Search for the biaxial strain in the (0001) plane at which Ru (hcp) reaches a given Fermi velocity

The search looks for the biaxial strain in the (0001) plane that brings the Fermi velocity of Ru (hcp) to 6.998 ×10⁵ m/s within 0.020 ×10⁵ m/s, using PBE calculations in VASP 6.6.1. Runs are possible only at -3, -2, -1 and 0 %.

The search starts at 0 % with a result of 6.702 ×10⁵ m/s. The first run used an end of the available range and gave a value below the target. Only settings on one side remain, so -1 % is run next. It gives 6.811 ×10⁵ m/s. A straight line through the last two runs reaches the target at about -2.7 %. The nearest available setting, -3 %, gives 7.003 ×10⁵ m/s. With this result inside the tolerance, the search for 6.998 ×10⁵ m/s is complete.